The task: find the pressure that gives RuO2 (rutile) a volume per atom of 10.33 Å³, within 0.01 Å³. We calculate with PET-MAD-S 1.6 in UPET. We restrict the search to the settings we can compute, which are 0, 1.5, 3 and 4.5 GPa.

We start at 0 GPa. The result is 10.40 Å³. Our current result is too high. Because pressure lowers the volume per atom, we choose 3 GPa next. That run gives 10.27 Å³. Fit a straight line to the last two points. It predicts the target at about 1.6 GPa. At 1.5 GPa, the nearest setting, we obtain 10.33 Å³. This meets the target of 10.33 Å³. The search ends.

The table below gives the runs in the sequence they were made.

| pressure (GPa) | volume per atom (Å³) |
|---|---|
| 0 | 10.40 |
| 3 | 10.27 |
| 1.5 | 10.33 |